We look for the strain along [100] under uniaxial stress that brings the mean nearest-neighbour distance of MgZnCu (Imma) to 2.6298 Å within 0.0004 Å, using PBE+D3(BJ) in CP2K. The set of possible settings consists of 0, +1.2, +2.4 and +3.6 % and nothing in between.

The search begins at 0 %, which gives 2.6315 Å. The run at the extreme setting returns a value above the target. This leaves settings on one side only, and the next candidate there is +2.4 %. It yields 2.6268 Å. A straight line through the last two runs reaches the target at about +0.9 %. The nearest available setting, +1.2 %, gives 2.6296 Å. With this run the target 2.6298 Å is met within the tolerance. The search is complete after three runs.